Searching crystals of space group P4_2/mnm for a wanted transverse speed of sound

Here we search among crystals. There are 11 crystals of space group P4_2/mnm to choose from. We want a transverse speed of sound of 6.7 km/s (within 0.2 km/s). Each calculation uses VASP with PBEsol and covers one candidate.

Before we start, here is the mean nearest-neighbour distance of each candidate, taken from earlier calculations.

```
candidate  mean nearest-neighbour distance (Å)
AlN                                       1.87
MnF2                                      2.08
GaP                                       2.34
GaN                                       1.92
GeO2                                      1.89
ZnO                                       1.94
InP                                       2.53
BeO                                       1.62
Ge                                        2.46
Ta2ZnO6                                   1.99
SiO2                                      1.77
```

Here a rule from crystals of space group P4_2/mnm helps. As the mean nearest-neighbour distance goes up, the transverse speed of sound mostly goes down in these crystals. We choose accordingly.

1. Candidate one is AlN, with a result of 5.6 km/s.
2. To bring the value up, the next candidate has a smaller mean nearest-neighbour distance: BeO (1.62 Å). The result is 6.7 km/s.

That is our crystal. In total we made two runs.